To find the strain along [010] under uniaxial stress at which GaInN2 (Pmc2_1) has a band gap of 1.51 eV (within 0.01 eV), I did a series of HSE06@PBE runs with GPAW 26.7.0. I should mention that the crystal structures were relaxed beforehand with PBEsol, not with the method used here. We can run at -1.5, -0.75, 0, +0.75 and +1.5 %, but not at anything in between or beyond those.

Starting at 0 %, I obtained 1.58 eV. Too high, then, though from one point there's no telling which way to go. I therefore did a second run at +0.75 %, which came out at 1.55 eV. Going by a straight line through the two most recent runs, the target should lie near +1.75 %. I used the nearest available setting, +1.5 %, which gave 1.51 eV. That falls within the tolerance, so no further runs were needed.